# Finding a target bulk modulus among crystals of space group P3m1

The goal is a crystal with a bulk modulus of 49 GPa. A deviation of up to 7 GPa is accepted. There are 9 crystals of space group P3m1 to choose from. We calculate them one by one with PET-OMat-S in UPET 0.3.1. For each candidate, the volume per atom is known from earlier work. The table collects these results.

<table>
<tr><th>candidate</th><th>volume per atom (Å³)</th></tr>
<tr><td>TiCo6Si3Sn3</td><td>13.93</td></tr>
<tr><td>ZnCd7Te8</td><td>35.50</td></tr>
<tr><td>Mg6TeS5</td><td>24.72</td></tr>
<tr><td>Al2B2P3N</td><td>13.59</td></tr>
<tr><td>GaIn2SbP2</td><td>27.59</td></tr>
<tr><td>MnFe2Co7</td><td>10.73</td></tr>
<tr><td>NiPt2Rh</td><td>14.30</td></tr>
<tr><td>HfNbWC3</td><td>11.43</td></tr>
<tr><td>CoPdPt</td><td>14.18</td></tr>
</table>

Among crystals of space group P3m1, earlier results link a larger volume per atom to a lower bulk modulus in most cases. This guides the search.

First comes MnFe2Co7. Its result is 79 GPa. Since the result is too high, Al2B2P3N comes next. Its volume per atom of 13.59 Å³ is larger. The calculation gives 122 GPa. Al2B2P3N does not follow the rule of thumb. Its result is further from the target. Other factors besides the volume per atom must matter. We go on. Since the result is too high, Mg6TeS5 comes next. Its volume per atom of 24.72 Å³ is larger. The calculation gives 50 GPa. This meets the target of 49 GPa, so the search ends here.